Selection of a crystal with a given minimum direct gap from a set of crystals of two elements

Which of 11 crystals of two elements has a minimum direct gap of 5.295 eV, to within 0.200 eV, is determined by calculating one candidate after another with r2SCAN in the unnamed plane-wave code. Structural relaxation was carried out with PBEsol before the calculations reported here. For all candidates, the mean atomic mass is available beforehand. The values are listed below.

```json
[
  {"candidate": "Ag2O (Pn-3m)", "mean atomic mass (u)": 77.25},
  {"candidate": "ZrO2 (I4/m)", "mean atomic mass (u)": 41.07},
  {"candidate": "Si3Ge (Cm)", "mean atomic mass (u)": 39.22},
  {"candidate": "Si2Ge (Imma)", "mean atomic mass (u)": 42.93},
  {"candidate": "ZrSe2 (P4_2/nmc)", "mean atomic mass (u)": 83.06},
  {"candidate": "ZrO2 (P4_2/nmc)", "mean atomic mass (u)": 41.07},
  {"candidate": "In2Se3 (P6_1)", "mean atomic mass (u)": 93.31},
  {"candidate": "Si3N4 (P31c)", "mean atomic mass (u)": 20.04},
  {"candidate": "GeO2 (rutile)", "mean atomic mass (u)": 34.88},
  {"candidate": "Si7Ge5 (Cm)", "mean atomic mass (u)": 46.65},
  {"candidate": "CaF2 (P4/mmm)", "mean atomic mass (u)": 26.02}
]
```

Among crystals of two elements, earlier results indicate that the minimum direct gap is mostly smaller where the mean atomic mass is higher. This trend was used in selecting candidates.

1. The calculation for GeO2, chosen as the first candidate, gives 2.314 eV.
2. Since the value is too low, the search moves to a lower mean atomic mass. For Si3N4, with 20.04 u, 5.368 eV is obtained.

This crystal is thus the one sought, and no further candidates were calculated. In total, two runs were made.